**Screening crystals of space group P3m1 for a target maximum zone-centre phonon frequency without LO shift**

Problem: which of 16 crystals of space group P3m1 has a maximum zone-centre phonon frequency without LO shift of 399 cm⁻¹, to within 20 cm⁻¹? We calculate the maximum zone-centre phonon frequency without LO shift with SevenNet-l3i5 in SevenNet, one candidate at a time.

The bulk modulus of every candidate is already known from previous calculations. The values are collected here:

\begin{tabular}{lr}
\hline
candidate & bulk modulus (GPa) \\
\hline
AlGa4InAs6 & 55.20 \\
Ce2LuYO6 & 118.64 \\
TiGeC2 & 174.25 \\
TiTa3Al2C2 & 168.37 \\
CrWCN & 384.76 \\
TiCr4CN4 & 340.33 \\
Si7Ge5 & 82.03 \\
TiTaVC3 & 281.47 \\
Si3GeSn2 & 61.26 \\
ZrHfVN3 & 225.82 \\
Hg3SeS2 & 46.53 \\
GaB2SbP2 & 88.28 \\
SiSnC2 & 176.84 \\
Ta2NbCN2 & 325.50 \\
ScAlN2 & 153.68 \\
TiMoC & 204.27 \\
\hline
\end{tabular}

Previous results for crystals of space group P3m1 indicate that the maximum zone-centre phonon frequency without LO shift is mostly higher when the bulk modulus is higher. That helps us choose among the candidates. Our first candidate, Ta2NbCN2, gives 656 cm⁻¹. That is too high, so the next candidate has a lower bulk modulus: TiGeC2, with 174.25 GPa. It gives 646 cm⁻¹. The value exceeds the target. Next is Hg3SeS2, with a lower bulk modulus, namely 46.53 GPa. The calculation gives 258 cm⁻¹. Drawing a straight line through the last two results, we expect the target at a bulk modulus of roughly 92.94 GPa. We take GaB2SbP2 (88.28 GPa) and obtain 646 cm⁻¹. Fitting a straight line to the last two results points to a bulk modulus of about 61.70 GPa. The nearest candidate left is Si3GeSn2 with 61.26 GPa, and we find 412 cm⁻¹. The calculation for Si3GeSn2 gives 412 cm⁻¹, which meets the target of 399 cm⁻¹, after five runs.